For AlGa3O6 (R3), we search for the strain along [0001] under uniaxial stress that brings the band gap to 3.22 eV, accepting any result within 0.01 eV. All runs use PBEsol in VASP 6.6.1. Runs are available at -0.75, 0, +0.75 and +1.5 % and at no other settings.

The search opens with a run at 0 %, which gives 3.29 eV. The result is too high, but a single run says nothing about which way to go. A second run at -0.75 % gives 3.32 eV. The linear estimate from the last two runs is about +1.75 %. The nearest setting we can use is +1.5 %, and it gives 3.22 eV. This is within the tolerance, so the search is complete.